Matching a wanted ionisation energy within films that contain sulfur

The ionisation energy of 15 films that contain sulfur is to be calculated with revPBE in GPAW 26.7.0, one candidate at a time, until one meets 4.240 eV within 0.070 eV. The crystal structures used here had been relaxed beforehand with a different method, PBEsol.

The candidates and their band gaps, known from earlier calculations, are listed below.

```
candidate         crystal structure    film  band gap (eV)
CdZnS2(11-20)                  P3m1   9.8 Å           2.14
Zn4SeS3(11-20)                 P3m1   5.7 Å           2.73
MgZn2HgS4(11-20)               P3m1   9.8 Å           1.95
ZnHgS2(11-20)                  P3m1   7.9 Å           1.69
AgGaS2(110)                   I-42d   6.0 Å           1.90
NiS2(110)                      Pa-3   3.9 Å           0.17
CdPbSeS(11-20)                  R3m   8.1 Å           1.32
WSnTe2S2(110)                  Imm2   5.4 Å           0.54
PbS(001)                  rock salt   8.8 Å           0.95
AlGaS3(100)                    C2/m  22.7 Å           0.95
ZrSO(001)                     P2_13  11.4 Å           1.99
Pb2SeS(11-20)                  R-3m   4.2 Å           1.71
CaYAsS(110)                  P4/mmm   8.5 Å           0.41
MgZn2CdS4(11-20)               P3m1   3.9 Å           3.19
MgZnHgS3(11-20)                P3m1   7.9 Å           1.98
```

The choice of candidates was guided by earlier results for films that contain sulfur, in which a larger band gap mostly came with a higher ionisation energy. For the first candidate, Zn4SeS3(11-20), the calculation gives 5.978 eV. The value exceeds the target, so the next candidate has a smaller band gap. This is PbS(001), with 0.95 eV, and it gives 4.229 eV. That places it within the tolerance, and the search concludes after two runs.